### Worked example: which of the crystals of space group P4/mmm that contain nitrogen has the wanted Debye temperature

The task is to find, among 11 crystals of space group P4/mmm that contain nitrogen, a crystal with a Debye temperature of 668.6 K, within 20.0 K. The Debye temperature is computed for one candidate after another, using PBEsol in VASP 6.6.1. The table lists the mean nearest-neighbour distance of each candidate. These values come from earlier calculations.

```
candidate  mean nearest-neighbour distance (Å)
Sc2SN                                    2.420
SrCa2AsN                                 2.594
ScBN2                                    2.086
ZrHf3N4                                  2.239
SrCa2BiN                                 2.670
ZrMoCN                                   2.205
TiVCN                                    2.068
SrCa2SbN                                 2.649
GaAlN2                                   2.070
HfTaCN                                   2.229
Zr2CN                                    2.307
```

For crystals of space group P4/mmm that contain nitrogen, earlier results link the mean nearest-neighbour distance to the Debye temperature. A larger mean nearest-neighbour distance mostly comes with a lower Debye temperature. The search follows this trend.

First we take TiVCN. Its Debye temperature is 954.6 K. The result exceeds the target. The next candidate should have a larger mean nearest-neighbour distance. We take Sc2SN, whose mean nearest-neighbour distance is 2.420 Å, and obtain 695.5 K. We are above the target. We therefore move to a larger mean nearest-neighbour distance. The candidate SrCa2SbN has 2.649 Å and gives 383.9 K. This is too low. So we choose a crystal with a smaller mean nearest-neighbour distance: SrCa2AsN, with 2.594 Å. It gives 421.6 K. The results so far, together with the rule that guided the search, place the wanted crystal at a mean nearest-neighbour distance between 2.420 Å and 2.594 Å. None of the untried candidates has a mean nearest-neighbour distance in that range. The closest result was that of Sc2SN, at 695.5 K. The search therefore ends here without a match.